**Locating the biaxial strain in the (10-10) plane at which AlAgS2 (P3m1) reaches a target strain normal to the plane**

At which biaxial strain in the (10-10) plane does the strain normal to the plane of AlAgS2 (P3m1) reach -0.8 %, within 0.1 %? This is answered with PBEsol calculations in the unnamed code. The available settings are limited to -1, -0.5, +0.5 and +1 %.

The search begins at -0.5 %, with a result of 0.4 %. The result so far is too high, and a crystal that is stretched in a plane usually gets thinner across it. This points to +0.5 %, which gives -0.4 %. The last two runs, joined by a straight line, put the target near +1.00 %. The run at +1 %, the closest setting available, gives -0.8 %. The result lies within tolerance. Total: three runs.

Runs, in order of execution:

| strain (%) | normal strain (%) |
|---|---|
| -0.5 | 0.4 |
| 0.5 | -0.4 |
| 1 | -0.8 |